We search 12 crystals of space group Cm for a band gap of 1.838 eV, within 0.100 eV, calculating one candidate at a time with HSE06 in VASP. The structures used here had been relaxed with r2SCAN in a previous step.

The mean atomic mass of each candidate is already known and is listed below.

| candidate | mean atomic mass (u) |
|---|---|
| Al2GaInO6 | 33.5 |
| MgSnS3 | 47.8 |
| Al4SbAs3 | 56.8 |
| In2Cd3SnO8 | 58.1 |
| Sc4HfSi2GeO14 | 32.3 |
| AlGaIn2Sb4 | 101.7 |
| AlGaIn2P4 | 56.3 |
| Ga4As3P | 66.8 |
| Ta2Nb2CN3 | 75.2 |
| Al4As3P | 45.5 |
| AlGaIn2As4 | 78.3 |
| In6SbAs3P2 | 91.4 |

For crystals of space group Cm, earlier results indicate that the band gap is mostly smaller where the mean atomic mass is higher. The choice of candidates follows this. A first calculation for Al4As3P gives 2.403 eV. Above the target, the search moves to a higher mean atomic mass and takes AlGaIn2P4 (56.3 u). This gives 2.095 eV. A straight line through the last two results puts the target at a mean atomic mass of about 65.3 u. Of the remaining candidates, Ga4As3P comes nearest (66.8 u) and gives 1.575 eV. A linear estimate from the last two results places the target near a mean atomic mass of 61.5 u. The closest remaining candidate is In2Cd3SnO8, at 58.1 u, with 1.527 eV. Contrary to the rule of thumb, In2Cd3SnO8 lies further from the target. The mean atomic mass alone does not decide the result, and the search goes on. Being below the target, this calls for a lower mean atomic mass. Al4SbAs3, at 56.8 u, gives 1.830 eV. This result lies within the tolerance, so this crystal is the one looked for.